We require a crystal, from 11 crystals of three elements, whose formation energy is -2.547 eV/atom (tolerance 0.030 eV/atom). Each candidate is calculated in turn with MACE 0.3.16 at the MACE-MPA-0 level. Previous calculations provide the mean nearest-neighbour distance for each candidate, as follows.

```
candidate              mean nearest-neighbour distance (Å)
GaAl3N4 (Pmm2)                                      1.9027
NiPtSi2 (Pm)                                        2.3451
Mg4As2Se (P-6m2)                                    2.5506
VCrAs2 (Pmc2_1)                                     2.4291
LaVGe3 (P6_3/mmc)                                   2.6476
Si3SnO8 (Fmm2)                                      1.6409
MgCd3S4 (P-43m)                                     2.5131
BaRu2As2 (I4/mmm)                                   2.6559
Hf2W3N5 (R-3m)                                      2.2040
TiCoBi (half-Heusler)                               2.6072
FeCo2Pt (P4/mmm)                                    2.6031
```

In crystals of three elements, earlier calculations show the formation energy tending to be higher when the mean nearest-neighbour distance is larger. Candidates are chosen with this in mind. Starting with FeCo2Pt, the formation energy comes out at -0.099 eV/atom. Since the value is too high, the search moves to a smaller mean nearest-neighbour distance and takes Si3SnO8 (1.6409 Å), which yields -2.553 eV/atom. The result lies within tolerance of the target of -2.547 eV/atom, so the search closes with this crystal.